Among 15 crystals of space group C2/m I want to find one with a density of 4.98 g/cm³, within 0.40 g/cm³. The density is computed with PET-OMAD-S in UPET 0.3.1 for one candidate after another. What I have to start with is the mean atomic mass of each candidate, listed below.

```
candidate   mean atomic mass (u)
Hf2WMoN4                    86.6
Sc5AlN6                     28.0
Hf2Ta5N7                    97.1
HfTi2V3N6                   42.6
K2WO4                       46.6
Hf3TiNb2N6                  71.1
Sc2AlIn3N6                  45.4
TaNb4C5                     61.3
Nb2W2Mo                    129.9
TiW2SnS8                    65.9
Cu3BiSe4                    89.4
InAlN2                      42.5
Li2VO2F                     19.3
Mg4HfSiO8                   30.8
Ba2Nb2O7                    52.0
```

Among crystals of space group C2/m, a higher mean atomic mass has mostly gone with a higher density in earlier results, so I let that steer the search.

For Nb2W2Mo, the first candidate, I find 13.26 g/cm³. Too high, then. I move to TiW2SnS8, whose mean atomic mass is lower at 65.9 u, and get 5.53 g/cm³. Drawing a straight line through the two latest points, I expect the target at a mean atomic mass of about 61.3 u. I take TaNb4C5, at 61.3 u, the nearest one left, and obtain 9.24 g/cm³. This goes against the rule of thumb: TaNb4C5 takes me further from the target. So the mean atomic mass is not the whole story, and I keep going. Since the value lies above the target, I choose a crystal with a lower mean atomic mass. This is Sc5AlN6 (28.0 u), which gives 4.34 g/cm³. A straight line through the last two results puts the target at a mean atomic mass of about 32.3 u. Of the crystals left, Mg4HfSiO8 comes nearest, at 30.8 u, and it gives 4.78 g/cm³. The crystal I was looking for is Mg4HfSiO8, with 4.78 g/cm³.